Finding the pressure that gives HfO2 (fluorite) a target lattice parameter a

We want the lattice parameter a of HfO2 (fluorite) to come to 5.026 Å, give or take 0.003 Å, and we look for the pressure that does this. Each run is an r2SCAN calculation in GPAW. Our choice is restricted to 0, 3, 6 and 9 GPa, because these are the only settings at which a run can be done.

We start at 0 GPa and obtain 5.059 Å. The value so far is too high. Since pressure usually shortens the lattice parameters, the next run uses 3 GPa, which gives 5.041 Å. From the last two runs, a straight line suggests 5.5 GPa. We take the nearest available setting, 6 GPa, and obtain 5.024 Å. This is close enough to 5.026 Å, so the search is complete after three runs.

Here are the runs from this section once more, in the order in which they were done.

| pressure (GPa) | a (Å) |
|---|---|
| 0 | 5.059 |
| 3 | 5.041 |
| 6 | 5.024 |